We searched for the biaxial strain in the (001) plane at which the volume per atom of AlGaIn2N4 (I-4) equals 13.59 Å³ to within 0.02 Å³. All runs used PBE+D3 as implemented in CP2K. Calculations are available only at -1.5, 0, +1.5 and +3 %.

The starting point was 0 %, which gave 13.32 Å³.

So far the result is too low. It is known that stretching a crystal usually gives it more volume. The search therefore moves to +1.5 %. There the value is 13.46 Å³.

Drawing a straight line through the last two results gives about +2.9 % for the target. The closest setting available, +3 %, gave 13.59 Å³.

This meets the tolerance. In total, the search required three runs.